**A search of crystals that contain carbon for a specified transverse speed of sound**

We sought, among 15 crystals that contain carbon, a crystal with a transverse speed of sound of 5.9 km/s to within 0.2 km/s. Candidates were calculated one after another with PBE using GPAW.

The following table gives the mean nearest-neighbour distance of the candidates, taken from earlier calculations.

| candidate | mean nearest-neighbour distance (Å) |
|---|---|
| Li3LaSeC (P3m1) | 2.394 |
| Si2Ge5C (P-42m) | 2.238 |
| GeSiC2 (P-4m2) | 1.930 |
| TaMo3C4 (Pm-3m) | 2.198 |
| ZrHfC2 (P4/mmm) | 2.339 |
| ZrAlC2 (P4/mmm) | 2.233 |
| ZrC (zinc blende) | 2.201 |
| ZrTiC2 (P4/mmm) | 2.263 |
| Sc3SnC (Pm-3m) | 2.451 |
| NbAlC2 (P6_3mc) | 2.013 |
| SiC (R-3m) | 1.763 |
| SiC (P6_3mc) | 1.898 |
| VC (rock salt) | 2.084 |
| Si5GeSnC5 (R3) | 1.963 |
| Ca6SiCO2 (Fm-3m) | 2.513 |

The choice of candidates was guided by earlier results for crystals that contain carbon, in which a larger mean nearest-neighbour distance mostly goes with a lower transverse speed of sound.

We began with Si2Ge5C, for which the transverse speed of sound is 3.5 km/s.

With the value below the target, the search moved to SiC (P6_3mc), a crystal with a smaller mean nearest-neighbour distance (1.898 Å), which gives 7.6 km/s.

Fitting a straight line to the last two points, the target corresponds to a mean nearest-neighbour distance near 2.039 Å. NbAlC2, at 2.013 Å, is the nearest candidate left and yields 3.8 km/s.

Linear estimation from the two most recent results points to a mean nearest-neighbour distance of about 1.949 Å. Among the remaining crystals, Si5GeSnC5, with 1.963 Å, is closest and gave 5.5 km/s.

A straight line through the two most recent results meets the target at a mean nearest-neighbour distance near 1.951 Å. The nearest remaining candidate, GeSiC2 with 1.930 Å, gives 6.0 km/s.

The result lies within the tolerance, and this crystal is therefore the one sought.